For Y2InN3 (P-3m1), the strain along [0001] under uniaxial stress giving a minimum direct gap of 1.010 eV within 0.007 eV is sought through PBE calculations in Quantum ESPRESSO. The accessible settings are limited to -2, -1, 0, +1 and +2 %.

At 0 %, the initial calculation yields 0.960 eV. Below target after one run, the search continues at -1 %, with a result of 0.992 eV. From a straight line through the two latest results, the target lies near -1.6 %. We use -2 %, the closest setting, and obtain 1.027 eV. Between the adjacent settings -2 % and -1 %, the results enclose the target of 1.010 eV. Neither lies within the tolerance, however. The best available setting is -2 %, giving 1.027 eV. A linear estimate puts the target at roughly -1.5 %.

The complete sequence of calculations is summarized in the following table, in order of execution.

```
strain (%)  minimum direct gap (eV)
0                             0.960
-1                            0.992
-2                            1.027
```